Selecting from crystals of space group Pmmm by heat capacity at 300 K

Target: a heat capacity at 300 K of 17.22 J/(K·mol of atoms), tolerance 0.30 J/(K·mol of atoms), among 9 crystals of space group Pmmm. The calculations use PET-OMAD-S in UPET 0.3.1 and treat one candidate at a time. Earlier calculations give the mean nearest-neighbour distance of each candidate:

```
candidate  mean nearest-neighbour distance (Å)
MgScB4                                   2.015
TiTaAl2                                  2.783
YZrB4                                    2.078
HfAlB4                                   1.976
MgTiB4                                   1.968
HfNbB4                                   2.009
HfTaB4                                   2.003
TiTaCu2                                  2.670
TiTaW2                                   2.752
```

Earlier results on crystals of space group Pmmm guide the selection. Where the mean nearest-neighbour distance is larger, the heat capacity at 300 K is mostly higher as well.

The first candidate is TiTaCu2, with a heat capacity at 300 K of 24.33 J/(K·mol of atoms). Since the value is too high, we choose MgTiB4, whose mean nearest-neighbour distance is smaller at 1.968 Å. Its result is 15.53 J/(K·mol of atoms). The linear estimate from the last two results is a mean nearest-neighbour distance of about 2.103 Å. The nearest remaining candidate is YZrB4, at 2.078 Å, which gives 17.11 J/(K·mol of atoms). That is within the tolerance, so this crystal is the one sought. The search stops here.